To settle which biaxial strain in the (001) plane yields a density of 8.075 g/cm³ for PbTiO3 (P4mm), within 0.008 g/cm³, a series of revTPSS calculations was run in VASP 6.6.1. Runs are available at -0.8, 0, +0.8 and +1.6 % and at no other settings.

At +1.6 %, the opening run comes out at 8.005 g/cm³. It is known that stretching a crystal usually lowers its density. Since the value found so far is too low, the search shifts accordingly to +0.8 %, where the result is 8.076 g/cm³.

This result is close enough to the target of 8.075 g/cm³, and the search stops. Interpolation suggests that precisely 8.075 g/cm³ corresponds to a setting of about +0.811 %.